### Which of the crystals that contain sulfur has the wanted minimum direct gap

This part records a search among 9 crystals that contain sulfur for a minimum direct gap of 0.4 eV, within 0.1 eV. Each candidate was calculated on its own with PW91 in FLEUR. The geometries were relaxed with PBE in a separate step before I ran these calculations.

Here are the candidates with their mean atomic mass, which I had before the search.

| candidate | mean atomic mass (u) |
|---|---|
| ZnS (R3m) | 48.72 |
| Mg2ZnS3 (P3m1) | 35.03 |
| ZnS (wurtzite) | 48.72 |
| KYS2 (R-3m) | 48.03 |
| Zn2SeS (P-4m2) | 60.45 |
| Cd2TeS (P-4m2) | 96.12 |
| Pb5Se3S2 (R-3m) | 133.70 |
| ZnCd2S3 (P3m1) | 64.40 |
| KBiS2 (R-3m) | 78.05 |

For crystals that contain sulfur, the earlier data suggest a pattern: the mean atomic mass and the minimum direct gap mostly move in opposite directions. So when I needed a smaller minimum direct gap, I looked at candidates with a higher mean atomic mass.

1. The first candidate was Mg2ZnS3. Its minimum direct gap came out as 2.5 eV.
2. Too high. I picked Cd2TeS next, with a higher mean atomic mass of 96.12 u, and obtained 0.4 eV.

With this result within the tolerance, the search is over after two runs, and this is the crystal I was after.